The aim was to identify the biaxial strain in the (110) plane at which Ta3Au (Pm-3n) has an in-plane stress of -5.368 GPa, within 0.900 GPa. To this end, PBEsol calculations were carried out with VASP. No runs are possible at settings other than -3, -1.5, +1.5 and +3 %.

At +3 %, a value of 8.454 GPa was obtained. The value obtained so far was too high. Since more stretching needs more tensile stress, the search moved to -1.5 %, which gave -4.808 GPa. With this value, the target is reproduced within the tolerance, and the search was terminated.